Task: among 12 crystals that contain niobium, find one whose mean nearest-neighbour distance is 2.005 Å, within 0.030 Å. The mean nearest-neighbour distance comes from r2SCAN calculations in VASP 6.6.1, done one at a time.

For each candidate, the mean atomic mass is already available:

| candidate | structure | mean atomic mass (u) |
|---|---|---|
| NbAl5AgW2 | Fmm2 | 78 |
| TaNbC | P3m1 | 95 |
| NbAlCuPt | F-43m | 95 |
| Sr2ScNbO6 | I4/m | 41 |
| TaNb2CN2 | I4mm | 68 |
| Zr2Nb3N5 | R-3m | 53 |
| TaNb2P3 | Cm | 77 |
| Ta3Nb3C4 | P3m1 | 87 |
| LaTiTaNbO8 | P2 | 49 |
| NbRuO4 | Cmmm | 43 |
| NbAlC2 | P-6 | 36 |
| TiNbO4 | I-4m2 | 34 |

For crystals that contain niobium, earlier results show that the mean nearest-neighbour distance is mostly larger where the mean atomic mass is higher. This helps in choosing which candidate to try.

The search starts with TaNbC, which gives 2.195 Å. That is too high, so the next candidate has a lower mean atomic mass: NbAl5AgW2, with 78 u. It gives 2.624 Å. The result for NbAl5AgW2 moved away from the target, against the rule of thumb. So the mean atomic mass is not all that counts. The search goes on. Since the value is too high, NbAlC2 is chosen next for its lower mean atomic mass, 36 u. It gives 2.075 Å. The result is above the target. A crystal with a lower mean atomic mass is next, TiNbO4 at 34 u, and it gives 1.997 Å. That settles it: this is the crystal that was looked for.